Which of the palladium-doped crystals has the wanted substitution energy?

Here it is shown how one of 15 palladium-doped crystals can be found with a substitution energy within 0.20 eV of 1.16 eV. Each calculation is made with MACE-MPA-0 in MACE and covers a single candidate. The distance to the site's neighbours of each candidate is known from earlier calculations and is listed in the following table.

```
candidate  crystal structure                      defect  mean distance to neighbours (Å)
HfNi2            cubic Laves  Pd-doped, cell of 24 atoms                           2.5327
FeNi3             Cu3Au type  Pd-doped, cell of 32 atoms                           2.5653
ZnO              zinc blende  Pd-doped, cell of 32 atoms                           2.2007
ZnSnP2                 I-42d  Pd-doped, cell of 32 atoms                           2.3636
Al2Ni3Cu3              P-4m2  Pd-doped, cell of 32 atoms                           2.6090
Fe3Ni13                P-6m2  Pd-doped, cell of 48 atoms                           2.5614
AlInIr6               P4/mmm  Pd-doped, cell of 32 atoms                           2.8364
Fe                       bcc  Pd-doped, cell of 32 atoms                           2.5604
Al2Cu                 I4/mcm  Pd-doped, cell of 24 atoms                           2.6016
Co                       hcp  Pd-doped, cell of 36 atoms                           2.5504
W                        bcc  Pd-doped, cell of 32 atoms                           2.7816
LuCu5                  F-43m  Pd-doped, cell of 24 atoms                           2.9369
AlCoCu          half-Heusler  Pd-doped, cell of 24 atoms                           2.5124
SiC                   P6_3mc  Pd-doped, cell of 48 atoms                           2.0790
TaCo2Ru               P4/mmm  Pd-doped, cell of 32 atoms                           2.6681
```

Among palladium-doped crystals, a larger distance to the site's neighbours has mostly been found together with a lower substitution energy in earlier results. The search is guided by this rule. The calculation is first made for Pd-doped Al2Cu, giving -1.26 eV. This result is too low, so a crystal with a smaller distance to the site's neighbours is chosen next: Pd-doped ZnO, whose distance to the site's neighbours is 2.2007 Å. It gives 4.14 eV. From the last two results, a straight line suggests a distance to the site's neighbours of about 2.4219 Å. The candidate closest to this is Pd-doped ZnSnP2, with 2.3636 Å, and a value of 1.06 eV is found. This result lies within the tolerance, and the search among the crystals is stopped here after three runs.